Finding the pressure at which TiAl (P4/mmm) reaches a given maximum zone-centre phonon frequency without LO shift

At what pressure does the maximum zone-centre phonon frequency without LO shift of TiAl (P4/mmm) reach 326.85 cm⁻¹, to within 2.00 cm⁻¹? We answer this with calculations using PBEsol in GPAW 26.7.0. We are restricted to the settings 0, 2, 4, 6 and 8 GPa, and no other runs can be performed.

At 0 GPa, the starting point, the result is 312.42 cm⁻¹. With the first setting taken from one end of the range, the value it gives is too low, and so the search can only continue in one direction. Moving on to 2 GPa, we obtain 322.11 cm⁻¹. The last step went the right way but not far enough, so we continue further to 4 GPa. This gives 331.21 cm⁻¹. The target of 326.85 cm⁻¹ falls between the results for 2 GPa and 4 GPa, two neighbouring settings, and neither of these results lies within the tolerance. The nearer is 4 GPa, at 331.21 cm⁻¹. If the result changed linearly between the two settings, the target would be reached at about 3.0 GPa.